Reaching a target volume per atom in CuAu (P4/mmm) by adjusting the biaxial strain in the plane normal to [001]

This section asks what biaxial strain in the plane normal to [001] brings the volume per atom of CuAu (P4/mmm) to 14.42 Å³. A tolerance of 0.02 Å³ applies, and the calculations use r2SCAN in the unnamed code. Calculations are available only at -4.93, -4.08, -3.08, -1.4, -0.44, 0 and +1.86 %.

Starting at 0 %, the calculation returns 14.53 Å³. Because stretching a crystal usually gives it more volume, the search can respond to a value that is too high in a definite way. It continues with -3.08 %. That run gives 14.38 Å³. The results at -3.08 % and 0 % bracket the target. A run at -0.44 %, which lies between them, gives 14.52 Å³. The target lies between the results at -3.08 % and -0.44 %. The next run is therefore at -1.4 %, between the two. It gives 14.48 Å³. Between -3.08 % and -1.4 % there is no further setting to try. The target of 14.42 Å³ lies between their results, yet both miss the tolerance. The nearer result, 14.38 Å³, belongs to -3.08 %. A linear estimate puts the crossing at about -2.41 %.